**Screening crystals that contain fluorine for a given volume per atom**

The volume per atom of 9 crystals that contain fluorine is calculated one candidate after another with PBEsol in VASP, until one is within 0.3 Å³ of 16.4 Å³. The table lists the mean atomic mass of the candidates, which is already available.

| candidate | structure | mean atomic mass (u) |
|---|---|---|
| H4NF | I4/mmm | 6.2 |
| CaF2 | fluorite | 26.0 |
| CaLiF3 | cubic perovskite | 20.8 |
| BaCaF4 | P4/mmm | 42.2 |
| K8MgZn7F24 | P-1 | 31.3 |
| CuF | wurtzite | 41.3 |
| NaF | zinc blende | 21.0 |
| InF | zinc blende | 66.9 |
| MgF2 | rutile | 20.8 |

Earlier results for crystals that contain fluorine show that those with a higher mean atomic mass mostly have a larger volume per atom. This was used to guide the choice.

For the first candidate, H4NF, the result is 4.7 Å³. The value is under the target. Next is BaCaF4, whose mean atomic mass is higher, at 42.2 u. The result is 16.4 Å³. The result matches the target of 16.4 Å³, so this is the crystal sought. The search took two runs.